This search asks which biaxial strain in the (0001) plane gives NaScO2 (R-3m) a volume per atom of 11.75 Å³, with a tolerance of 0.03 Å³. The answer comes from a series of calculations with PBEsol in CP2K 2026.2. Only -1, 0, +1 and +2 % are available as settings for the runs, and any answer must be chosen from among them.

A first run at 0 % gives us 11.59 Å³. With a value that is too low, we can use what physics tells us to pick the next setting. In this case stretching a crystal usually gives it more volume, which points toward +2 %, and that setting gives 11.95 Å³.

The last two runs define a straight line that crosses the target at around +0.9 %. At +1 %, the closest setting to that, the result is 11.77 Å³. The result lies within the tolerance, which means the search is finished. Reaching 11.75 Å³ took three runs.

Before moving on, let us collect the runs we have just described in one table, keeping the order in which they were done.

| strain (%) | volume per atom (Å³) |
|---|---|
| 0 | 11.59 |
| 2 | 11.95 |
| 1 | 11.77 |